### Matching a wanted density of states near the Fermi level within films that contain tantalum

Among 11 films that contain tantalum, one with a density of states near the Fermi level of 0.42 states/eV per atom, within 0.03 states/eV per atom, is sought. Candidates are calculated one at a time with PBE in Quantum ESPRESSO. For each candidate, the mean nearest-neighbour distance from earlier calculations is as follows.

```
candidate       crystal structure                     film  mean nearest-neighbour distance (Å)
TaNbC(11-20)                 P3m1                    6.3 Å                                2.116
ZrTaCN(11-20)                 R3m                    6.4 Å                                2.111
TiTaNbC3(110)                I4mm                    6.7 Å                                2.138
TaNb(010)                    Cmme                    7.0 Å                                2.807
TiTa2W2Mo(010)                  –  14 Å, Ti at the surface                                2.736
TaC(001)                        –  11 Å, Ta at the surface                                2.185
TaVP2(010)                   Imm2                    9.9 Å                                2.414
TaN(10-10)                  P-62m                   12.1 Å                                2.090
TaNiSi2(100)               Pmn2_1                    6.1 Å                                2.391
TiTaO4(010)                  Cmmm                   10.2 Å                                1.966
TaW2N3(10-10)               P-62c                    4.3 Å                                2.122
```

In earlier results for films that contain tantalum, the density of states near the Fermi level is mostly higher where the mean nearest-neighbour distance is larger. Candidates are chosen accordingly.

For TaN(10-10), the first candidate, the density of states near the Fermi level is 0.35 states/eV per atom. Too low. Next is TaW2N3(10-10), whose mean nearest-neighbour distance is larger at 2.122 Å, giving 0.52 states/eV per atom. This is too high, so a crystal with a smaller mean nearest-neighbour distance comes next: ZrTaCN(11-20), with 2.111 Å. It gives 0.43 states/eV per atom. The result is within the tolerance, and this crystal is the one sought.